Target: a minimum direct gap of 0.816 eV, within 0.090 eV. The candidates are 13 crystals that contain aluminium. Their minimum direct gap is calculated one by one with PBEsol in VASP. Earlier calculations give the volume per atom of each candidate. The table lists them.

| candidate | structure | volume per atom (Å³) |
|---|---|---|
| Sc2Al3InCd3O12 | Cm | 12.0 |
| YV2AlO8 | I-4 | 10.4 |
| AlGa3As3P | Amm2 | 22.1 |
| Al4Ga4AsP7 | P3m1 | 20.6 |
| ZnAl2SnN4 | Pm | 11.9 |
| Y2AlGaAs4 | Cm | 27.8 |
| Lu2ScAlO6 | I4/m | 10.9 |
| Al2GaInP4 | I-42m | 21.5 |
| LaScAl2O6 | P4/mmm | 10.1 |
| AlGa3P4 | P-43m | 20.2 |
| ZrAl2PbO6 | R32 | 10.4 |
| NbAlO4 | C2/c | 9.4 |
| AlBAs2 | Pmn2_1 | 17.9 |

Earlier results for crystals that contain aluminium show a trend. Those with a larger volume per atom mostly have a smaller minimum direct gap. This guides the choice. The rule applies only to crystals that contain aluminium.

Y2AlGaAs4 is calculated first. Its minimum direct gap is 0.604 eV.

Too low. The next pick is AlGa3As3P, whose volume per atom is smaller, at 22.1 Å³. The result is 0.868 eV.

It matches the target of 0.816 eV. The search stops after two runs.